This section identifies which of 13 crystals of space group P6_3/mmc has a band gap of 1.78 eV, within 0.20 eV. The band gap is calculated for one candidate at a time with HSE06 in VASP. The crystal structures were relaxed beforehand with PBE.

The table below lists the candidates together with their known mean atomic mass.

```
candidate  mean atomic mass (u)
BaAgBi                      151
AlN                          20
NaLiS2                       24
TaInS2                       90
NaLiSe2                      47
ScTlS2                       78
YScO3                        36
Cs2Pt                       154
SnO2                         50
BaMnO3                       48
Na2Te                        58
VHI                          60
AlAuO2                       64
```

Earlier calculations on crystals of space group P6_3/mmc indicate that mean atomic mass and band gap mostly move in opposite directions: a higher mean atomic mass usually accompanies a smaller band gap. The candidates are chosen accordingly. Calculated first, YScO3 has a band gap of 4.92 eV. A result above the target calls for a crystal with a higher mean atomic mass. The next candidate, TaInS2 (90 u), gives 0.00 eV. The last two results, taken on a straight line, point to a mean atomic mass of about 70 u. The closest remaining crystal, AlAuO2 with 64 u, gives 1.73 eV. The result matches the target of 1.78 eV within the tolerance, so this is the crystal that was looked for.